**Share of Sb replaced by As needed for a given formation energy in SiSb2O7 (P6_3/m)**

The question here is at which share of Sb replaced by As the formation energy of SiSb2O7 (P6_3/m) reaches -1.3260 eV/atom, within 0.0060 eV/atom. It is answered with PBEsol calculations in CP2K. For this question the available runs cover 0, 25, 50, 75 and 100 % only.

At 100 %, the starting point, the calculation yields -1.4404 eV/atom. The opening run sat at the end of the available range and fell short of the target. Only one direction is left to try, so 50 % follows, with a result of -1.3650 eV/atom.

A linear estimate from the last two results puts the target near 24 %, so the next run is at 25 %, the closest setting available, and gives -1.3434 eV/atom. A straight line through the last two runs reaches the target at about 5 %. The nearest available setting is 0 %, which gives -1.3246 eV/atom. This meets the target of -1.3260 eV/atom within the tolerance, and the search is complete.